On the biaxial strain in the (10-10) plane required for a given volume per atom of Co4Si3Ge (R3)

At what biaxial strain in the (10-10) plane does the volume per atom of Co4Si3Ge (R3) reach 11.02 Å³, to within 0.02 Å³? This question is addressed here by calculations with PBEsol in VASP. The set of settings at which calculations were possible is limited to 0, +1, +2 and +3 %.

At 0 %, the initial run yields 10.89 Å³. Given that the present result is too low, and given that stretching a crystal usually gives it more volume, the appropriate next setting is +2 %. It gives 11.17 Å³. Drawing a straight line through the two most recent results suggests about +0.9 %. The run is therefore made at +1 %, the nearest available setting, and yields 11.03 Å³. With this result inside the tolerance, the search is complete after three runs.